The aim is to find, among 12 films that contain silicon, one whose work function equals 5.19 eV within 0.05 eV. Candidates are calculated one at a time with LDA, using VASP 6.6.1. Earlier calculations give the mean nearest-neighbour distance for every candidate, as listed in the following table.

| candidate | crystal structure | film | mean nearest-neighbour distance (Å) |
|---|---|---|---|
| ZrPtSi2(100) | Pmn2_1 | 4.1 Å | 2.4900 |
| MoSiGe(110) | I4mm | 11.4 Å | 2.5544 |
| WSi2(0001) | P6_222 | 11.0 Å | 2.4826 |
| Hf2Si(101) | I4/mcm | 10.0 Å | 2.6714 |
| W2MoSi5Ge(010) | Fmm2 | 6.8 Å | 2.5208 |
| FeCoRuSi(110) | F-43m | 6.0 Å | 2.3979 |
| TiSi(010) | – | 10 Å, Ti at the surface | 2.6011 |
| NiPtSi2(100) | Pmn2_1 | 5.2 Å | 2.2755 |
| NiIr2Si6(100) | Immm | 7.8 Å | 2.3407 |
| Co2PdSi6(10-11) | P-3m1 | 6.2 Å | 2.2748 |
| MnCo2Si(110) | Heusler | 3.9 Å | 2.3253 |
| PdPtSi2(100) | Pmn2_1 | 5.3 Å | 2.3695 |

Earlier results for films that contain silicon link a larger mean nearest-neighbour distance to a smaller work function in most cases, and the candidates are chosen accordingly.

For PdPtSi2(100), the first candidate, the work function comes out as 4.96 eV. Being below the target, the result calls for a smaller mean nearest-neighbour distance. The next candidate, MnCo2Si(110) at 2.3253 Å, gives 4.98 eV. The value is too low. We therefore turn to Co2PdSi6(10-11), whose mean nearest-neighbour distance is smaller at 2.2748 Å, and obtain 5.20 eV. The search is thus complete after three runs, with this crystal as the result.